The question is which biaxial strain in the (001) plane brings the mean nearest-neighbour distance of KNaLi2Se2 (P4mm) to 2.802 Å within 0.002 Å. I calculate this with PET-OMat-S in UPET. I could only run the calculations at -2, -1, 0, +1 and +2 %.

My first run is at 0 % and yields 2.813 Å.

Because stretching a crystal usually moves its atoms apart and the current value is too high, the next setting to try is -1 %. It gives 2.802 Å.

With this, the search is done. The result is within the tolerance, and it took two runs.